Target: a band gap of 1.981 eV, within 0.200 eV. Candidates: 14 crystals of space group I-42d. Method: PBEsol in VASP, one candidate per run. The mean nearest-neighbour distance of the candidates, from earlier calculations, is listed below.

| candidate | mean nearest-neighbour distance (Å) |
|---|---|
| SiS2 | 2.14 |
| Al2TeC | 2.17 |
| ScAgS2 | 2.45 |
| CuBS2 | 2.01 |
| LiGaSe2 | 2.44 |
| TlCuTe2 | 2.63 |
| SnTe2 | 2.78 |
| ZnCl2 | 2.27 |
| SiO2 | 1.62 |
| SiSe2 | 2.29 |
| BeSnSb2 | 2.54 |
| KGaSe2 | 2.62 |
| ScInN2 | 2.11 |
| CdCN2 | 1.47 |

This trend holds for crystals of space group I-42d in earlier results: a larger mean nearest-neighbour distance mostly means a smaller band gap. It guides the next choice.

The first candidate is CdCN2. Its band gap comes out at 2.561 eV.

Too high, so a crystal with a larger mean nearest-neighbour distance is tried: SiO2, at 1.62 Å, which gives 5.779 eV.

For SiO2, the value went the wrong way. The mean nearest-neighbour distance alone does not decide the result. We continue. Since the value is too high, we try BeSnSb2. Its mean nearest-neighbour distance of 2.54 Å is larger. The result is 0.000 eV.

Linear estimate: a mean nearest-neighbour distance of about 2.22 Å. Nearest remaining candidate: ZnCl2, at 2.27 Å. Result: 4.038 eV.

A linear estimate from the last two results points to a mean nearest-neighbour distance near 2.41 Å. The closest remaining candidate is LiGaSe2 (2.44 Å). Its result is 2.118 eV.

The result is close enough to 1.981 eV, so this is the crystal looked for.